Screening crystals that contain molybdenum for a specified minimum direct gap

This section searches 13 crystals that contain molybdenum for a minimum direct gap of 2.730 eV, with a tolerance of 0.080 eV. We compute the minimum direct gap of one candidate after another with r2SCAN+D3(BJ) in the unnamed code.

Earlier calculations give the formation energy of each candidate, as the following table lists.

| candidate | structure | formation energy (eV/atom) |
|---|---|---|
| Sr2ZnMoO6 | I4/m | -2.635 |
| Mo2Se3S | P-3m1 | -0.822 |
| WMoO4 | Cm | -2.052 |
| NbReMoS6 | Cm | -1.073 |
| WMo2S6 | Cm | -1.046 |
| WMoTe2S2 | Cm | -0.593 |
| WMoSe3S | Pmn2_1 | -0.773 |
| Mo2SeS3 | P3m1 | -0.981 |
| Sr2CaMoO6 | I4/m | -2.965 |
| WMoTe4 | Cm | -0.190 |
| Mo3TeSeS4 | Cm | -0.876 |
| MoTeSe | P-6m2 | -0.496 |
| WMo3Se6S2 | Cm | -0.801 |

The choice of the next candidate follows a trend seen in earlier results for crystals that contain molybdenum: a higher formation energy mostly comes with a smaller minimum direct gap. We begin with WMo3Se6S2, which gives 1.428 eV. Too low a value calls for a lower formation energy. With -2.635 eV/atom, Sr2ZnMoO6 fits, and its calculation yields 2.742 eV. Here the result agrees with the target of 2.730 eV, which identifies this crystal as the one sought.